**Setting the density of Mg2PBr (P-6m2) by variation of share of P replaced by As**

Calculations with PBEsol, performed in Quantum ESPRESSO, were used to establish at which share of P replaced by As the density of Mg2PBr (P-6m2) came to 3.10 g/cm³ within a tolerance of 0.03 g/cm³. Runs were possible only at the following settings: 0, 33.3, 66.7 and 100 %.

The first run, at 100 %, gave 3.29 g/cm³.

Because the opening run sat at an extreme of the range and its result exceeded the target, the search continued from the one side left open. Setting 33.3 % was tried next and yielded 2.92 g/cm³.

A straight line through the last two results reached the target at about 66 %. The nearest available setting was 66.7 %, which gave 3.11 g/cm³.

As this was within the tolerance, the search stopped at that point.